**Search for the pressure that gives Zr2TiVS8 (P-3m1) a target mean nearest-neighbour distance**

At which pressure does Zr2TiVS8 (P-3m1) have a mean nearest-neighbour distance of 2.4645 Å? A deviation of up to 0.0020 Å is accepted. The search uses r2SCAN+D3(BJ) calculations run in VASP. The set of accessible settings is limited to 0, 1, 2 and 4 GPa.

Run 1: 4 GPa. Result: 2.4599 Å. The current value is too low. It is known that pressure usually brings the atoms closer together. The next setting is chosen on that basis. The run uses 1 GPa. It gives 2.4756 Å. Between 1 GPa and 4 GPa the result crosses the target. The run at 2 GPa falls in this interval. It yields 2.4701 Å. Between 2 GPa and 4 GPa there is no further setting. Their results enclose the target of 2.4645 Å. Each result is outside the tolerance. The nearest is 4 GPa. It gives 2.4599 Å. The target would be reached at about 3.1 GPa on a straight line.